The aim is a lattice parameter a of 8.2488 Å for NbInS4 (Cmmm), within 0.0080 Å. The pressure required is searched for with PBEsol in CP2K. No settings other than 0, 2, 4, 6 and 8 GPa were considered in the runs.

The first calculation, at 0 GPa, results in 8.3432 Å. So far the value is too high. 2 GPa is tried next, since pressure usually shortens the lattice parameters. It gives 8.2936 Å. The target is estimated at about 3.8 GPa by a straight line through the last two points. A run at 4 GPa, the nearest available setting, gives 8.2514 Å. With this, the tolerance is satisfied. In total, three runs were made.